**Finding the strain along [100] under uniaxial stress that gives BaAgSeF (P4/nmm) a chosen mean nearest-neighbour distance**

The question is which strain along [100] under uniaxial stress gives BaAgSeF (P4/nmm) a mean nearest-neighbour distance of 2.6676 Å, with a tolerance of 0.0006 Å. Runs with PBEsol in VASP 6.6.1 settle it. The calculations cover only the settings 0, +1, +2 and +3 %.

At +3 %, the starting point, the calculation yields 2.6631 Å. An extreme setting starts the search, and its result falls short of the target. This leaves candidates on one side only. Among them, +2 % comes next and gives 2.6673 Å. With this value inside the tolerance, the search stops. It takes two runs in all.